The question addressed here is at which share of Sn replaced by Sb the lattice parameter a of SnO (P4/nmm) reaches 3.8348 Å, within 0.0020 Å, and calculations with VASP at the rev-vdW-DF2 level are used to answer it. In practice this question can only be addressed at 0, 6.25, 12.5 and 25 %, since these are the only settings at which runs are possible.

A calculation at 25 % provides the starting value of 3.8107 Å. A value that is too low at the very end of the range leaves only the settings on one side to be tried, and the search accordingly moved to 12.5 %, where the result was 3.8259 Å. Linear estimation from the two most recent results places the target near 5.2 %. The closest setting on offer is 6.25 %, where the result is 3.8361 Å. The result is therefore close enough to the target, and the search concluded after three runs.